# Selecting one of the crystals of two elements by its band gap

I am looking for a crystal among 11 crystals of two elements whose band gap is 1.756 eV, give or take 0.300 eV. Each candidate is calculated separately with G0W0@PBE in ABINIT. Before these calculations, all structures had been relaxed with LDA.

The mean atomic mass of each candidate is known in advance, as listed here.

| candidate | structure | mean atomic mass (u) |
|---|---|---|
| Cu2O | Pn-3m | 47.7 |
| Cs2Te | antifluorite | 131.1 |
| ZnS | zinc blende | 48.7 |
| Ag2O | Pn-3m | 77.2 |
| CaF2 | fluorite | 26.0 |
| SiO2 | Fd-3m | 20.0 |
| AlAs | wurtzite | 51.0 |
| AlSb | wurtzite | 74.4 |
| SiC | zinc blende | 20.0 |
| PbTe | rock salt | 167.4 |
| GeO2 | Fd-3m | 34.9 |

Earlier results for crystals of two elements show that those with a higher mean atomic mass mostly have a smaller band gap. This relation guides the choice among the candidates.

The first calculation, for Ag2O, gives a band gap of 1.024 eV. Since the result is below the target, I picked a crystal with a lower mean atomic mass: AlSb, at 74.4 u. It gives 1.593 eV. The result meets the target value 1.756 eV, so this is the crystal I was looking for.